On the pressure required for a given lattice parameter c of Al6CuPt (P4/mmm)

I searched for the pressure that gives Al6CuPt (P4/mmm) a lattice parameter c of 7.8019 Å, accepting a deviation of 0.0100 Å. All runs used EAM with LAMMPS. No settings other than 0, 3, 6 and 12 GPa can be used for the runs.

At 12 GPa, the calculation gives 7.7092 Å. Because pressure usually shortens the lattice parameters, and the current value is too low, the appropriate next step is 6 GPa. The run there gives 7.7990 Å. With the result inside the tolerance, the search stops at this point.